Calculations with PBEsol in Quantum ESPRESSO are used to find the shear strain between [0001] and [1-100] at which SiC (R3m) has a band gap of 1.63 eV, to within 0.02 eV. Calculations are available for 0, +2.25, +4.5 and +6.75 % only.

A first run at +6.75 % gives 1.37 eV.

A value that is too low was obtained in the first run, which used the extreme setting. Only one side is therefore left, and +2.25 % is run next, giving 1.63 eV.

This result lies within the tolerance, so no further runs are made.